The task is to find which of 9 crystals of space group P3m1 has a maximum zone-centre phonon frequency without LO shift of 615 cm⁻¹, within 20 cm⁻¹. We calculate the maximum zone-centre phonon frequency without LO shift for one candidate at a time with r2SCAN in the unnamed plane-wave code. Here are the mean nearest-neighbour distances of the candidates, all from earlier calculations.

```
candidate     mean nearest-neighbour distance (Å)
GaAlP2                                     2.3645
ZnCd5Te6                                   2.7899
LaScO3                                     2.1893
BeCd2Se3                                   2.4421
Ga3InAs2N2                                 2.1601
Zn4Hg2Te3Se3                               2.5520
SiPbC2                                     1.9742
Pt2RhIr                                    2.6904
ScIn3N4                                    2.1369
```

Within crystals of space group P3m1, earlier results link the two properties. Crystals with a larger mean nearest-neighbour distance mostly have a lower maximum zone-centre phonon frequency without LO shift, and we pick the next candidate with this in mind.

For Pt2RhIr, the first crystal we try, the result is 222 cm⁻¹. We are below the target. The next crystal, LaScO3, has a smaller mean nearest-neighbour distance (2.1893 Å) and gives 583 cm⁻¹. The last two results give a linear estimate of about 2.1449 Å for the mean nearest-neighbour distance. Of the crystals still left, ScIn3N4 is closest at 2.1369 Å. Its result is 626 cm⁻¹. This crystal meets the target of 615 cm⁻¹ within the tolerance, so we stop after three runs.